## The mean nearest-neighbour distance of In2O3 (R-3c) as a function of biaxial strain in the (0001) plane, and where it hits the target

Target: a mean nearest-neighbour distance of 2.146 Å for In2O3 (R-3c), with a tolerance of 0.002 Å. The setting to vary is the biaxial strain in the (0001) plane, and the calculations use PET-OMat-S+D3(BJ) in UPET. The settings available for the runs are -2, -1, 0, +1 and +2 %, and no others.

The search opens with a run at +1 %, which gives 2.156 Å. So far the result is too high. We know that stretching a crystal usually moves its atoms apart, so the next run uses 0 %. It gives 2.145 Å. The value lies within the tolerance of the target, so no further runs are needed. Interpolated between the results, the setting for exactly 2.146 Å is about +0.09 %.